Here is our question. At which biaxial strain in the (010) plane does the volume per atom of Co4Ni2Ru (Cm) reach 11.252 Å³, within 0.020 Å³? We answer it with PET-OMat-S calculations in UPET 0.3.1. Only the following settings can be chosen for a run: -1.6, -0.8, 0, +0.8 and +1.6 %.

At +1.6 %, the first calculation yields 11.580 Å³. The current value is too high. Here the physics helps, since stretching a crystal usually gives it more volume. The next setting is therefore 0 %. It gives 11.327 Å³. Let us use a straight line through the last two results. It suggests about -0.47 %. The closest setting we can run is -0.8 %. The result there is 11.203 Å³. The search ends without a match. The target is 11.252 Å³. It lies between the results for -0.8 % and 0 %, which are neighbouring settings. Neither result is within the tolerance. -0.8 % comes closest, with 11.203 Å³. By linear interpolation, the target would be reached at about -0.48 %.

Let us gather all the runs in one place. The table below shows them in the order they were made.

<table>
<tr><th>strain (%)</th><th>volume per atom (Å³)</th></tr>
<tr><td>1.6</td><td>11.580</td></tr>
<tr><td>0</td><td>11.327</td></tr>
<tr><td>-0.8</td><td>11.203</td></tr>
</table>